We ask at which pressure the density of CrSi2 (P6_222) reaches 5.18 g/cm³, within 0.01 g/cm³, and answer this with r2SCAN calculations in GPAW. No settings other than 0, 1.5, 3 and 4.5 GPa were considered in the runs.

At 3 GPa, the initial run returns 5.21 g/cm³. The current value is too high, and the physics offers a clear guide here: pressure raises the density. Following this, the search turns to 0 GPa, where the value is 5.14 g/cm³. From a linear estimate based on the last two runs, the target should lie near 1.7 GPa. A run at the nearest available setting, 1.5 GPa, gives 5.18 g/cm³. With the result now inside the tolerance, the search ends. It required three runs in all.